This search looks for the strain along [110] under uniaxial stress that brings the volume per atom of NbAlPb2O6 (Fm-3m) to 12.05 Å³, with a tolerance of 0.01 Å³, using HSE06 calculations run in VASP 6.6.1. The available settings for this search are -1.2, 0, +1.2 and +2.4 %, so the answer has to be taken from these alone.

At 0 %, the starting point, the result is 11.99 Å³. Because stretching a crystal usually gives it more volume, a result that is too low tells us which side of the range to try next. We therefore choose +2.4 % and obtain 12.13 Å³. Based on a linear estimate through the last two runs, the target should lie at about +1.0 %. At +1.2 %, the nearest available setting, the result is 12.05 Å³. Since this matches the target of 12.05 Å³ within the tolerance, no further runs are needed.